**Searching crystals of space group I-42d for a chosen mean nearest-neighbour distance**

The aim is to find, among 11 crystals of space group I-42d, one with a mean nearest-neighbour distance of 2.36 Å, within 0.04 Å. Candidates are calculated one after another with PBEsol in VASP. The known mean atomic masses of the candidates are listed below.

```
candidate  mean atomic mass (u)
GaCuSe2                      73
MgCdS2                       50
MgCdSe2                      74
GePbP2                       85
GeO2                         35
GaAuS2                       83
SrGeH2O4                     28
Hf2SiN4                      63
ZrSe2                        83
GaAuTe2                     130
MgCdTe2                      98
```

In crystals of space group I-42d, as earlier results show, the mean nearest-neighbour distance mostly rises with the mean atomic mass: a higher mean atomic mass goes with a larger mean nearest-neighbour distance. This guides the search.

The first calculation, for MgCdTe2, gives 2.79 Å. That is too high, so the next candidate has a lower mean atomic mass: GaCuSe2, with 73 u. It gives 2.40 Å. The result meets the target value 2.36 Å. This crystal is the one sought, found after two runs.